### A search of crystals that contain aluminium for a target shear modulus

We wish to identify which of 13 crystals that contain aluminium comes within 4.00 GPa of a shear modulus of 36.22 GPa. Each candidate is calculated separately in VASP 6.6.1 with PBE.

Before we begin, it is helpful to see the volume per atom of each candidate. The values in the table come from earlier calculations.

```
candidate,volume per atom (Å³)
LaLuAl2O6 (R3),10.8
Hf2AlGa (Cmmm),18.6
ScAl3N4 (Pm-3m),9.4
Al3Ga2InP6 (Cm),21.7
LaLuAl2O6 (I-42m),10.6
ScAlN2 (Pmn2_1),12.2
HfAl2PbO6 (P4/mmm),10.4
VAlFe2 (Heusler),11.6
Al3InSb2As2 (Pmm2),28.2
Al4InP5 (R3m),21.9
AlNiCu2 (F-43m),12.1
Al2CuAg2 (Immm),15.9
TaAl12 (Im-3),17.3
```

For crystals that contain aluminium, earlier results suggest a simple rule: where the volume per atom is larger, the shear modulus is mostly lower. We let this rule guide the search.

A first calculation is made for ScAlN2. The result is 51.87 GPa.

Since the value is too high, the next candidate should have a larger volume per atom. We take Al2CuAg2 (15.9 Å³) and find 38.60 GPa.

This is the crystal we were looking for, and the search ends here after two runs.